We search 9 films that contain oxygen for an electron affinity of 5.93 eV, within 0.10 eV, calculating one candidate at a time with BLYP in SIESTA. Before these calculations, all structures had been relaxed with PBE.

Earlier calculations give the band gap for every candidate, as shown in the following table.

| candidate | crystal structure | film | band gap (eV) |
|---|---|---|---|
| SiO2(110) | C222_1 | 13.2 Å | 1.500 |
| TiSiO4(100) | Cmmm | 12.6 Å | 1.356 |
| LaAsO3(001) | P2_1/m | 12.1 Å | 2.707 |
| ScAlGa2O6(100) | – | 12 Å, Sc at the surface | 3.364 |
| Li2NbBiO6(11-20) | R-3 | 10.5 Å | 0.768 |
| MgAlGaO4(11-20) | R3m | 4.8 Å | 2.720 |
| AlGaO3(100) | – | 12 Å, Al at the surface | 2.997 |
| AlGa2InO6(100) | – | 12 Å, In at the surface | 2.316 |
| Al2O3(100) | C2/m | 5.8 Å | 4.356 |

For films that contain oxygen, earlier results indicate that the electron affinity is mostly smaller where the band gap is larger. The choice of candidates follows this.

Starting with MgAlGaO4(11-20), the result is 3.44 eV. Being below the target, this calls for a smaller band gap. Li2NbBiO6(11-20), at 0.768 eV, gives 6.14 eV. This lies above the target. With its larger band gap of 1.500 eV, SiO2(110) is calculated next and gives 4.76 eV. This is too low, so a crystal with a smaller band gap is next: TiSiO4(100), with a band gap of 1.356 eV. It gives 5.95 eV. With a result inside the tolerance, this is the crystal sought, found after four runs.